For LuAlO3 (R32), the share of Al replaced by Ga required for a band gap of 4.46 eV within 0.07 eV is located by successive PBE runs in Quantum ESPRESSO. Calculations are available only at the following settings: 0, 25, 50, 75 and 100 %.

The search starts at 50 %, giving 3.55 eV. The result is below the target. A single run does not indicate the direction, so 75 % is tested next, giving 3.28 eV.

The last step moved away from the target. The next run, on the other side, at 0 %, gives 4.43 eV. This meets the target of 4.46 eV within tolerance, and the search stops.